This search aimed to find, among 11 crystals that contain bismuth, one whose volume per atom came within 1.000 Å³ of 12.102 Å³. Each candidate was calculated in turn with PBE using CP2K.

The mean atomic mass of each candidate was already known and is listed in the following table.

```
candidate       structure  mean atomic mass (u)
AlBiO3               R-3c                    57
KHf2BiO6             Amm2                    70
Hg2BiCl               R3m                   161
Ba2TaBiO6            C2/m                    76
RbK2BiCl6           Fm-3m                    59
Bi2Se3               Pnma                   131
Ta3NbGe4Bi2Sb2       I4mm                   132
KBiS2                R-3m                    78
CuAuSnBi             P3m1                   147
TaSi2BiO8           I-4m2                    48
In12BiSb2As3P6         P1                    93
```

Previous results for crystals that contain bismuth indicated that the mean atomic mass and the volume per atom mostly rose together, with a higher mean atomic mass usually meaning a larger volume per atom. This informed the selection.

The search began with Hg2BiCl, which gave 38.549 Å³.

As the result lay above the target, AlBiO3 was taken next for its lower mean atomic mass of 57 u, and it gave 11.197 Å³.

This crystal met the target within the tolerance, which concluded the search after two runs.